# Finding a target minimum direct gap within films with (100) faces

Among 11 films with (100) faces, we look for a minimum direct gap of 1.4 eV, allowing a tolerance of 0.1 eV. The minimum direct gap is computed with LDA in GPAW 26.7.0, one candidate at a time. Values of the mean nearest-neighbour distance are already available for all candidates from earlier calculations and are summarized in the following table.

| candidate | crystal structure | film | mean nearest-neighbour distance (Å) |
|---|---|---|---|
| In3As2P(100) | C2 | 18.9 Å | 2.55 |
| HfO2(100) | P4_2/nmc | 8.8 Å | 2.04 |
| Al3As2P(100) | I-4m2 | 5.9 Å | 2.38 |
| ZrO2(100) | P4_2/nmc | 5.3 Å | 2.04 |
| Si2GeC(100) | Pmn2_1 | 6.7 Å | 1.97 |
| AlIn2SbAs2(100) | Imm2 | 8.5 Å | 2.55 |
| Si2Ge2SnC(100) | Imm2 | 3.8 Å | 2.03 |
| KAuCl4(100) | I4/mcm | 7.1 Å | 2.42 |
| HfGeO4(100) | Cmmm | 6.5 Å | 1.87 |
| In3SbAsP(100) | Imm2 | 4.3 Å | 2.54 |
| HfTiO4(100) | I-4m2 | 3.9 Å | 1.88 |

In films with (100) faces, as earlier results show, those with a larger mean nearest-neighbour distance mostly have a smaller minimum direct gap. The search is directed accordingly. The search begins with KAuCl4(100). Its minimum direct gap is 1.6 eV. Since the result is too high, the next candidate should have a larger mean nearest-neighbour distance. We choose In3As2P(100), with 2.55 Å, and obtain 0.5 eV. With the result below the target, we continue with In3SbAsP(100), whose mean nearest-neighbour distance is smaller at 2.54 Å. It gives 1.0 eV. For the wanted crystal, the guiding rule and the computed results point to a mean nearest-neighbour distance in the range from 2.42 Å to 2.54 Å. None of the candidates not yet tried lies within that range, and so the search stops after the three runs. The nearest value we obtained was 1.6 eV, for KAuCl4(100).